Search over 16 crystals that contain boron. Target transverse speed of sound: 3.3 km/s within 0.1 km/s. Each candidate is a separate LDA calculation in CP2K.

Known volumes per atom from earlier calculations, listed by candidate:

```
candidate          volume per atom (Å³)
B4SbAs3 (P-43m)                    14.3
BAsO4 (I-4)                        11.0
GaBP2 (P-4m2)                      15.2
BAs (zinc blende)                  13.2
Sc6TlSnB2 (Fm-3m)                  19.0
Sc3BBi (Pm-3m)                     19.1
AlB2AsP2 (I-4m2)                   14.6
GaB2SbAs2 (P3m1)                   17.6
B2Te5 (I4/m)                       25.3
GaBP2 (R3m)                        15.4
B4AsN3 (P-43m)                      7.5
GaBSbP (P3m1)                      18.6
BPO4 (I-4)                         10.1
Al3BAs2P2 (Fmm2)                   18.6
CaB6 (Pm-3m)                        9.8
GaB3P4 (P-43m)                     13.3
```

Known trend for crystals that contain boron: as volume per atom rises, transverse speed of sound mostly falls. The choice of candidates follows this.

The first candidate is Al3BAs2P2. Its transverse speed of sound comes out as 4.1 km/s.

Too high. So the next pick has a larger volume per atom. Sc3BBi, with 19.1 Å³, gives 3.4 km/s.

This is the crystal that was looked for. The search ends here.